The volume per atom of LaNi2Si3 (P6/mmm) was calculated with VASP 6.6.1 at the PBEsol level for several values of the biaxial strain in the (0001) plane, until a value of 15.24 Å³ was reached within 0.02 Å³. Only the settings 0, +0.8, +1.6 and +2.4 % could be sampled in the calculations.

A first run at 0 % gave 14.78 Å³. The value obtained so far was too low. Since stretching a crystal usually gives it more volume, the search moved to +0.8 %, which gave 14.93 Å³.

A linear estimate based on the last two results places the target near +2.45 %. The closest available setting is +2.4 %, at which 15.24 Å³ was obtained. This is within the tolerance, and the search was therefore ended.